Among 10 crystals of space group P-6m2 that contain cobalt, we want the one that reaches a density of 8.67 g/cm³, within 0.10 g/cm³. We compute the density with PBE in the unnamed code, one crystal after another.

We already know the mean atomic mass of every candidate, so we list it here:

```
candidate  mean atomic mass (u)
CoRu5                      94.0
FeCo2                      57.9
Co3Ru2                     75.8
Co2Ru                      73.0
Co2Ru3                     84.2
Co2W3                     133.9
Co2Sn                      78.9
FeCo3                      58.2
Fe3Co2                     57.1
CoRu3                      90.5
```

We lean on a trend from earlier results. In crystals of space group P-6m2 that contain cobalt, the ones with a higher mean atomic mass mostly show a higher density, and that tells us where to look.

We start with Co2Ru, and its density comes out at 10.12 g/cm³. That lands too high. We choose FeCo3, which has a lower mean atomic mass of 58.2 u, and get 8.74 g/cm³. That matches what we want, so this crystal is our answer.